# Finding a target density of states near the Fermi level among crystals of space group C2/m that contain selenium

We search 11 crystals of space group C2/m that contain selenium for a density of states near the Fermi level of 0.53 states/eV per atom, within 0.01 states/eV per atom, calculating one candidate at a time with LDA in GPAW. The calculations start from crystal structures that rev-vdW-DF2 has already relaxed.

Our starting point is the mean atomic mass of each candidate, listed below.

```
candidate    mean atomic mass (u)
MnPSe3                       64.6
Ba2Ge2Se3S3                  75.3
SiSeI2                       90.2
SiSeBr2                      66.7
Zn2TeSe                      84.3
CrPSe3                       64.0
Ge2Sn2Se3S3                  71.6
WSn2Se6                      99.5
MoSn2Se6                     89.7
Ge2Pb2Se3S3                  89.3
TiSn2Se6                     84.3
```

Earlier results for crystals of space group C2/m that contain selenium show that those with a higher mean atomic mass mostly have a higher density of states near the Fermi level. We use this to guide the choice.

1. We begin the search with Ge2Pb2Se3S3 and obtain 0.42 states/eV per atom.
2. Since the value lies below the target, we move to a higher mean atomic mass and take WSn2Se6, at 99.5 u. It yields 0.53 states/eV per atom.

The result lies within the tolerance of the target, which makes this the crystal we seek.